The density of 8 crystals of two elements is calculated one candidate after another with LDA in GPAW, until one is within 0.400 g/cm³ of 4.584 g/cm³.

The following table gives the known mean atomic mass of every candidate.

| candidate | mean atomic mass (u) |
|---|---|
| Si7C (P3m1) | 26 |
| TiS (WC type) | 40 |
| PdGe (NiAs type) | 90 |
| VSi (Cmmm) | 40 |
| TiMo (C2/m) | 72 |
| WMo3 (Cmmm) | 118 |
| GaS (C2/m) | 51 |
| RuW (P4/mmm) | 142 |

Earlier results for crystals of two elements show that those with a higher mean atomic mass mostly have a higher density. This was used to guide the choice.

TiMo is calculated first. Its density is 7.879 g/cm³. Because the result is too high, TiS is calculated next, as its mean atomic mass of 40 u is lower. It gives 4.745 g/cm³. Since the result agrees with 4.584 g/cm³, this crystal is the one that was looked for.